Our question is which of 10 crystals of space group Pm has a transverse speed of sound equal to 4.37 km/s, within a tolerance of 0.05 km/s. We answer it by calculating one candidate at a time, with GFN1-xTB in tblite 0.8.0.

Earlier calculations have already given the mean nearest-neighbour distance of every candidate. These values are collected in the following table.

| candidate | mean nearest-neighbour distance (Å) |
|---|---|
| Co2Ni2Si3Ge | 2.341 |
| Ga10SbAsP8 | 2.447 |
| Si5Sn3 | 2.443 |
| Al8As5P3 | 2.391 |
| Si5SnN8 | 1.766 |
| Al2Ga4As3P3 | 2.425 |
| Al3GaAs2P2 | 2.389 |
| HfSi5N8 | 1.772 |
| In4AsP3 | 2.588 |
| AlGa2As3 | 2.449 |

Earlier results for crystals of space group Pm show that those with a larger mean nearest-neighbour distance mostly have a lower transverse speed of sound. We use this trend to guide our choice.

1. We begin with Co2Ni2Si3Ge. Its transverse speed of sound comes out as 2.81 km/s.
2. The result falls short of the target. Following the rule of thumb, we move to a smaller mean nearest-neighbour distance and calculate Si5SnN8, whose mean nearest-neighbour distance is 1.766 Å. The result is 4.39 km/s.

Its value matches the target of 4.37 km/s within the tolerance, so this crystal is the one we sought.